Which of 10 crystals of space group P4/mmm that contain ruthenium has a maximum zone-centre phonon frequency without LO shift of 337.0 cm⁻¹, within 20.0 cm⁻¹? The maximum zone-centre phonon frequency without LO shift is calculated with MACE-MPA-0 in MACE, one candidate at a time. For each candidate, the bulk modulus from earlier calculations is as follows:

```
candidate   bulk modulus (GPa)
TaCoRu2                 270.84
Al4NiPtRu2              198.39
NaLaRu2O6               172.24
Co2RuMo                 250.27
KLaRu2O6                172.68
Ti2RuMo                 169.72
Ba2ZrRuO6               158.34
RbLaRu2O6               172.46
CoRu2W                  312.00
BaSr2Ru3O9              166.68
```

Earlier results for crystals of space group P4/mmm that contain ruthenium show that a higher bulk modulus mostly goes with a lower maximum zone-centre phonon frequency without LO shift. This guides the choice.

The first candidate is Ba2ZrRuO6, with a maximum zone-centre phonon frequency without LO shift of 656.8 cm⁻¹. Above the target. Next is Co2RuMo, whose bulk modulus is higher at 250.27 GPa, giving 202.7 cm⁻¹. This is too low, so the next candidate has a lower bulk modulus: Al4NiPtRu2, at 198.39 GPa. It gives 373.4 cm⁻¹. The search ends without a match. The results so far and the rule that guided the search indicate that the wanted crystal should have a bulk modulus between 198.39 GPa and 250.27 GPa, but no untried candidate falls in that range. The closest result was that of Al4NiPtRu2, at 373.4 cm⁻¹.